Looking through crystals that contain tin for a given effective electron mass

We want a crystal with an effective electron mass of 0.65 mₑ, give or take 0.03 mₑ, from a set of 11 crystals that contain tin. Each candidate gets its own PBEsol calculation in VASP. For reference, the table below gives the band gap of the candidates, taken from earlier calculations.

```json
[
  {"candidate": "ZnSnO2 (Pmmn)", "band gap (eV)": 0.43},
  {"candidate": "K8SiSn3O12 (Pm)", "band gap (eV)": 2.31},
  {"candidate": "CsKSnF6 (P3m1)", "band gap (eV)": 5.38},
  {"candidate": "MgSnO2 (P2_1/m)", "band gap (eV)": 1.71},
  {"candidate": "CaTi2SnO6 (Fm-3m)", "band gap (eV)": 1.37},
  {"candidate": "Zr2HfSnO8 (I-4)", "band gap (eV)": 3.66},
  {"candidate": "Ca2HfSnO6 (Pmm2)", "band gap (eV)": 3.22},
  {"candidate": "Sr2Ca2GeSn (Pmn2_1)", "band gap (eV)": 0.32},
  {"candidate": "Sn4Se3S5 (R3m)", "band gap (eV)": 0.49},
  {"candidate": "ZnSi2SnO6 (C2/c)", "band gap (eV)": 3.16},
  {"candidate": "ZrSn2Pb3O9 (P4mm)", "band gap (eV)": 1.86}
]
```

For crystals that contain tin, the band gap and the effective electron mass have mostly risen together in earlier results. So we pick candidates with that in mind.

1. For Ca2HfSnO6, the first candidate, the calculation gives 0.37 mₑ.
2. The last result sits below the target. Next comes CsKSnF6, with its larger band gap of 5.38 eV, and it gives 0.67 mₑ.

That fits the target of 0.65 mₑ. The crystal is found after two runs.